We ask which of 9 lead-doped crystals that contain oxygen has a substitution energy of 4.53 eV, within 0.10 eV. The substitution energy is calculated with PBEsol in VASP, one candidate at a time. The change in volume per atom of every candidate is already known from earlier calculations and is collected below.

\begin{tabular}{lrrr}
\hline
candidate & crystal structure & defect & change in volume (\%) \\
\hline
TiMnNi2O6 & R3 & Pb-doped, cell of 40 atoms & 4.639 \\
LiNb3O8 & Cmcm & Pb-doped, cell of 48 atoms & -0.946 \\
ScAlBi2O6 & R-3 & Pb-doped, cell of 40 atoms & -0.255 \\
Li5NbO5 & C2/m & Pb-doped, cell of 33 atoms & 3.570 \\
BiVO4 & I4\_1/a & Pb-doped, cell of 24 atoms & -0.030 \\
GaCuSn2O6 & R3 & Pb-doped, cell of 40 atoms & 3.550 \\
LaBiO3 & R3c & Pb-doped, cell of 30 atoms & -0.286 \\
LiIO3 & P6\_3 & Pb-doped, cell of 30 atoms & 11.722 \\
NdBi2BrO4 & P4/mmm & Pb-doped, cell of 32 atoms & 0.091 \\
\hline
\end{tabular}

Within lead-doped crystals that contain oxygen, earlier results link a larger change in volume per atom to a higher substitution energy in most cases, which offers a guide for the search. We begin with Pb-doped ScAlBi2O6, for which the calculation gives 1.20 eV. This is too low, so a crystal with a larger change in volume per atom is chosen next: Pb-doped LiIO3, with a change in volume per atom of 11.722 %. It gives 4.49 eV. This crystal is therefore the one being looked for, and the search stops.